This search looks for the biaxial strain in the (100) plane at which the volume per atom of Ga5In2As7 (Cm) hits 24.41 Å³ to within 0.08 Å³, using PET-MAD-S 1.6 as implemented in UPET 0.3.1. Only -2.4, -1.2, 0, +1.2 and +2.4 % are available as settings for a run.

Our first setting is +2.4 %. It gives 25.20 Å³. The value so far is too high. Since stretching a crystal usually gives it more volume, the next setting to try is 0 %, which gives 24.35 Å³. This is within the tolerance, and the search is complete after two runs. The setting that would give exactly 24.41 Å³ lies, by interpolation, near +0.17 %.